Calculations with rMS-RPBEl (VASP 6.6.1) were used to establish which share of Se replaced by S brings the band gap of Ge2TeSe (single layer) to 0.77 eV, with a tolerance of 0.01 eV. For every crystal, the structure entering these calculations had first been relaxed with PBEsol. Only the settings 0, 25, 50, 75 and 100 % were accessible in the calculations.

Starting at 75 %, the calculation yields 0.72 eV.
With the result too low and no direction yet known, a second calculation at 25 % gives 0.64 eV.
Since the result moved the wrong way, 100 % is tried next, which lies on the other side and gives 0.77 eV.
The result meets the target of 0.77 eV within the tolerance, which ends the search.